This search looks through 12 crystals of space group Imm2 for an effective hole mass of 0.337 mₑ, within 0.070 mₑ. I ran mBJ calculations in VASP 6.6.1 for one candidate after another. All structures used here had first been relaxed with r2SCAN.

From earlier calculations I already have the band gap for every candidate, as shown in the following table.

| candidate | band gap (eV) |
|---|---|
| HfSi2SnO8 | 4.7 |
| AlIn2P3 | 2.2 |
| LaSc3O6 | 4.3 |
| Zn7SeS6 | 3.3 |
| Al2InSb3 | 1.4 |
| SiGe2SnO8 | 3.6 |
| Ga2InSb3 | 0.5 |
| SiGe5 | 1.0 |
| Na2Bi2S3O | 0.6 |
| Si2SnPbO8 | 2.8 |
| AlIn2Sb3 | 0.8 |
| AlIn2As3 | 1.2 |

Earlier results for crystals of space group Imm2 link the two properties: a larger band gap mostly means a larger effective hole mass. I pick the candidate accordingly.

Starting candidate: Si2SnPbO8, result 1.815 mₑ. To bring the value down, I picked Ga2InSb3, with a smaller band gap (0.5 eV), and got 0.087 mₑ. From a straight line through the last two results, the target lies at a band gap of about 0.8 eV. The run for AlIn2Sb3, the nearest remaining candidate at 0.8 eV, gave 0.137 mₑ. A straight line through the last two results puts the target at a band gap of about 2.0 eV. Of the remaining candidates, AlIn2P3 comes nearest (2.2 eV), and it gave 0.337 mₑ. This is the crystal the search was meant to find, and no further candidates need checking.